Matching a desired maximum zone-centre phonon frequency without LO shift across crystals that contain selenium

The aim is to identify one of 9 crystals that contain selenium with a maximum zone-centre phonon frequency without LO shift of 260 cm⁻¹, accurate to 10 cm⁻¹, and PET-OMAD-S+D3(BJ) calculations in UPET are carried out candidate by candidate.

The following table records the mean atomic mass, already known for every candidate.

| candidate | structure | mean atomic mass (u) |
|---|---|---|
| Al3Se2S | Cm | 45.16 |
| Zn5TeSeS3 | Imm2 | 62.97 |
| Cd2TeSe | P-4m2 | 107.85 |
| ZnCd3Se4 | Cm | 89.81 |
| Mo5Te3Se7 | Cm | 94.36 |
| BiSb3Te4Se2 | Pm | 124.26 |
| InCd2CuSe4 | I-42m | 89.88 |
| Al4SeS3 | P3m1 | 35.38 |
| GaCuSe2 | I-42d | 72.80 |

Earlier results for crystals that contain selenium show that those with a higher mean atomic mass mostly have a lower maximum zone-centre phonon frequency without LO shift, and this trend guided the choice of candidates.

The first calculation, for Cd2TeSe, returns 182 cm⁻¹. Too low a result leads next to ZnCd3Se4, whose mean atomic mass of 89.81 u is lower, and the calculation gives 209 cm⁻¹. On a linear estimate from the two latest results, the target corresponds to a mean atomic mass of roughly 55.73 u, so Zn5TeSeS3 (62.97 u), the closest of those left, is calculated next and yields 318 cm⁻¹. Drawing a straight line through the two most recent results places the target at a mean atomic mass of roughly 77.25 u, which leads to GaCuSe2 (72.80 u) and a result of 254 cm⁻¹. The crystal thus satisfies the requirement, and the search concluded after four runs.